Goal: find which of 11 crystals of space group R-3m that contain tellurium has a Fermi velocity of 9.413 ×10⁵ m/s, within 0.300 ×10⁵ m/s. Candidates are calculated one at a time with PBEsol in GPAW 26.7.0. The table lists the volume per atom of each candidate as obtained in earlier calculations.

```
candidate  volume per atom (Å³)
MnZnTe2                    21.9
GeBiTe2                    28.5
Zn2TeSe                    20.4
GaInTe2                    26.6
Mn2TeS                     18.0
CoNiTe2                    17.4
NiCuTe2                    18.7
TaVTe2                     19.2
PtTe                       22.3
AgInTe2                    25.9
Mn2TeO                     15.1
```

The choice is guided by earlier results for crystals of space group R-3m that contain tellurium: there, a larger volume per atom mostly means a higher Fermi velocity.

The first candidate is CoNiTe2, with a Fermi velocity of 4.340 ×10⁵ m/s.

Since the value is too low, we pick GaInTe2, whose volume per atom is larger at 26.6 Å³. The result is 9.418 ×10⁵ m/s.

With the target, 9.413 ×10⁵ m/s, met, this is the crystal sought. The search ends after two runs.